We looked for a crystal among 15 crystals of two elements whose density is 14.6 g/cm³, within 0.5 g/cm³, calculating one candidate at a time using PBE in VASP. For each candidate the mean atomic mass is already known. It is listed here.

| candidate | mean atomic mass (u) |
|---|---|
| Ta4O (P-6m2) | 148 |
| Si5O12 (P2) | 20 |
| ZnC2 (I4/mmm) | 30 |
| Zn3P (Cu3Au type) | 57 |
| SeO (P4/mmm) | 47 |
| W3Se (I4/mmm) | 158 |
| Y3Cl (Cu3Au type) | 76 |
| ZnS (P4/mmm) | 49 |
| BaH4 (R-3m) | 28 |
| Be3Te4 (Pm-3m) | 77 |
| Ti5Si3 (P6_3/mcm) | 40 |
| YbH3 (Fm-3m) | 44 |
| BF (Cmcm) | 15 |
| LiH (P3m1) | 4 |
| Al7Cu (Fm-3m) | 32 |

Earlier results for crystals of two elements show that those with a higher mean atomic mass mostly have a higher density. This guides the choice of the next candidate. Starting with Si5O12, the calculated density is 2.5 g/cm³. That is too low, so a crystal with a higher mean atomic mass comes next: Ta4O, with a mean atomic mass of 148 u. It gives 10.6 g/cm³. Since the value is too low, the next candidate should have a higher mean atomic mass. That is W3Se, at 158 u, and it yields 16.1 g/cm³. The search ends without a crystal to report. Its rule and the results so far say the mean atomic mass should lie between 148 u and 158 u, yet every candidate left untried falls outside that range. The nearest result was 16.1 g/cm³, for W3Se. The target had been 14.6 g/cm³, and three runs were made in total.